This section describes a search for the biaxial strain in the (11-20) plane that brings the maximum atomic spin moment of CoCu3 (R-3m) to 1.46 μB, with a tolerance of 0.01 μB. All runs use WC in FLEUR. These calculations were performed on structures that had already been relaxed at the PBEsol level. Runs are restricted to the settings -4.5, -3, -1.5 and 0 %.

The initial setting is 0 %, for which the calculation gives 1.53 μB.

With the first run made at a limit of the range and its value too high, settings on only one side are left for consideration. −1.5 % is selected next. The result is 1.49 μB.

A linear estimate places the target at about −2.6 %. Since −3 % is the nearest setting available, the next run is made there, with a result of 1.46 μB.

The target is thereby met within the tolerance, so no further runs are made.

The table below lists each run described above, in the order of execution.

| strain (%) | max. spin moment of an atom (μB) |
|---|---|
| 0 | 1.53 |
| −1.5 | 1.49 |
| −3 | 1.46 |